PBEsol calculations in Quantum ESPRESSO, one candidate at a time, seek a change in volume per atom of 1.04 % (within 0.10 %) among 11 indium-doped crystals that contain nitrogen.

Values of distance to the site's neighbours for the candidates, taken from earlier calculations:

```
candidate   crystal structure                      defect  mean distance to neighbours (Å)
Si5GeN8                    Pm  In-doped, cell of 28 atoms                            2.000
Si3Ge3N8                 Imm2  In-doped, cell of 28 atoms                            2.141
YGa3N4                   P3m1  In-doped, cell of 32 atoms                            2.142
NbCrMo2N4               P-6m2  In-doped, cell of 32 atoms                            2.218
Ga3AlN4                    Pm  In-doped, cell of 32 atoms                            2.109
MgGePb2N4                 I-4  In-doped, cell of 32 atoms                            2.153
Ge2SiN4                 I-42d  In-doped, cell of 28 atoms                            2.073
Ti2AlN               P6_3/mmc  In-doped, cell of 32 atoms                            2.917
TiMoCN                   P3m1  In-doped, cell of 36 atoms                            2.302
WMoN2                    P3m1  In-doped, cell of 32 atoms                            2.266
Sc3Al2GaN6                 Cm  In-doped, cell of 24 atoms                            2.134
```

For indium-doped crystals that contain nitrogen, earlier results link a larger distance to the site's neighbours mostly to a smaller change in volume per atom. The search uses this to choose candidates. In-doped Ge2SiN4 comes first and gives 3.16 %. The result is too high, so In-doped TiMoCN follows, with a larger distance to the site's neighbours of 2.302 Å. It yields 2.03 %. To bring the value down, In-doped Ti2AlN with a larger distance to the site's neighbours (2.917 Å) is calculated next: 1.09 %. With the result inside the tolerance of the target, this crystal is the one sought. The search took three runs.